**Pressure needed for the target band gap of Se2C (rutile)**

Using GLLB-SC in GPAW, we search for the pressure at which the band gap of Se2C (rutile) equals 1.7 eV within 0.1 eV. The structures used here had been relaxed with r2SCAN+rVV10. Calculations can be run at 0, 1.5, 3, 4.5 and 6 GPa and at no other settings.

The first result, at 0 GPa, is 3.3 eV.

Result of the first run: too high, at the end of the range of settings. The search therefore continues on the one remaining side, with 1.5 GPa, which gives 2.6 eV.

By a straight line through the last two points, the target lies near 3.4 GPa. At 3 GPa, the closest available, the result is 2.1 eV.

A linear estimate from the last two runs puts the target near 4.2 GPa. We run at 4.5 GPa, the closest available setting, and get 1.7 eV.

The target, 1.7 eV, is met within tolerance. Search complete.